# The mean nearest-neighbour distance of Ag (fcc) as a function of strain along [110] under uniaxial stress: locating a target value

For Ag (fcc), we look for the strain along [110] under uniaxial stress that gives a mean nearest-neighbour distance of 2.921 Å, accepting a deviation of 0.001 Å. The runs are done with the unnamed plane-wave code at the PBE level. For this question, only the settings 0, +1.2, +2.4 and +3.6 % are open to us in the runs.

We begin with 0 %, which yields 2.933 Å. The first run used a setting at one end of the available range, and its result came out too high. Only settings on one side are left to try, so the next run uses +1.2 %. It gives 2.929 Å. A straight line through the last two runs reaches the target at about +3.6 %. The nearest available setting is +3.6 %, which gives 2.921 Å. That is close enough to the target, and no further run is needed.